The biaxial strain in the (11-20) plane at which the volume per atom of InBSb2 (P3m1) equals 25.57 Å³ within 0.04 Å³ is sought. Calculations are carried out with PBEsol in VASP. Only the settings -1.6, -0.8, 0, +0.8 and +1.6 % are available for runs.

The initial setting is 0 %, for which the calculation gives 25.32 Å³. So far the result is too low. It is known that stretching a crystal usually gives it more volume. The search is therefore moved to +1.6 %, and 25.69 Å³ is obtained. A linear estimate places the target at about +1.08 %. Since +0.8 % is the nearest setting available, the next run is made there, with a result of 25.49 Å³. The search is closed without a setting that meets the tolerance. For +0.8 % and +1.6 %, neighbouring settings, the results enclose the target of 25.57 Å³, but both miss it by more than allowed. +0.8 % gives the closer result, 25.49 Å³. From a linear fit through the two results, about +1.12 % is estimated for the target.